Biaxial strain in the (0001) plane needed for a given minimum direct gap in YScGaN3 (P3m1)

YScGaN3 (P3m1): the biaxial strain in the (0001) plane that gives a minimum direct gap of 2.471 eV within 0.009 eV is sought. Each run uses mBJ in VASP. All structures were relaxed with PBEsol before these calculations. Runs are possible only at -2.25, -1.5, -0.75 and 0 %.

The starting run, at 0 %, yields 2.660 eV.

Run one sat at the edge of the available settings and came out too high. With one side left to search, −0.75 % is next. Result: 2.612 eV.

Moving further in the same direction, to −1.5 %: 2.563 eV.

Straight-line estimate: −2.91 %. Next run at −2.25 %, the nearest available, returns 2.477 eV.

That meets the target of 2.471 eV within tolerance. Search closed after four runs.